Screening crystals that contain scandium by mean nearest-neighbour distance

Problem: which of 13 crystals that contain scandium has a mean nearest-neighbour distance of 2.1825 Å, within 0.0300 Å? The mean nearest-neighbour distance is calculated with revPBE in SIESTA 5.4.2, one candidate at a time. The following table lists the mean atomic mass of the candidates, which is known beforehand.

```
candidate                  mean atomic mass (u)
ScVMo2 (P2/m)                              71.9
YScAlN3 (I4mm)                             33.8
ScInN2 (P-4m2)                             46.9
ScAlBi2O6 (P4/mmm)                         58.6
LaScO3 (cubic perovskite)                  46.4
Sc3GaN4 (P-6m2)                            32.6
YSc2N3 (P-3m1)                             36.8
ScZn2Ru (Heusler)                          69.2
ScGeSbTe4 (I-4m2)                         107.1
YScN2 (P3m1)                               40.5
ScTaC2 (R-3m)                              62.5
ScNbO4 (P-4m2)                             33.6
ScGa3O6 (R3)                               35.0
```

For crystals that contain scandium, earlier results indicate that the mean nearest-neighbour distance is mostly larger where the mean atomic mass is higher. The choice of candidates follows this trend.

For LaScO3, the first candidate, the calculated mean nearest-neighbour distance is 2.2189 Å.

Too high. Next is a crystal with a lower mean atomic mass, namely YScN2 (40.5 u), which gives 2.1956 Å.

The tolerance is met, and the search ends with this crystal.